The strain along [1-100] under uniaxial stress is sought at which the maximum zone-centre phonon frequency without LO shift of NbN (NiAs type) comes to 716 cm⁻¹ (tolerance 1 cm⁻¹). Method: HISS in the unnamed plane-wave code. The calculations can be run at -1.5, -0.75, 0, +0.75 and +1.5 % and at no other setting.

A first run at -0.75 % yields 726 cm⁻¹. This is too high. To find the direction, a second run at +0.75 % gives 720 cm⁻¹. A linear estimate puts the target at about +1.75 %, so +1.5 % is next and gives 716 cm⁻¹. This is within the tolerance of the target, so the search ends.